Calculations with rigid-ion Morse in LAMMPS were used to find at which pressure the density of Mg2TiGeO6 (R3) came to 4.71 g/cm³, within 0.02 g/cm³. The runs were restricted to the following settings: 0, 5, 10, 15 and 20 GPa.

The first run, at 0 GPa, gave 4.30 g/cm³. The result up to this point was too low. Because pressure raises the density, the setting was changed to 5 GPa. This gave 4.41 g/cm³. The straight line through the two most recent results crossed the target near 18.6 GPa. At 20 GPa, the nearest available setting, the result was 4.71 g/cm³. This was within the tolerance, and the search ended.

A record of all runs, kept in the order in which they were made, follows.

```json
[
  {"pressure (GPa)": 0, "density (g/cm³)": 4.30},
  {"pressure (GPa)": 5, "density (g/cm³)": 4.41},
  {"pressure (GPa)": 20, "density (g/cm³)": 4.71}
]
```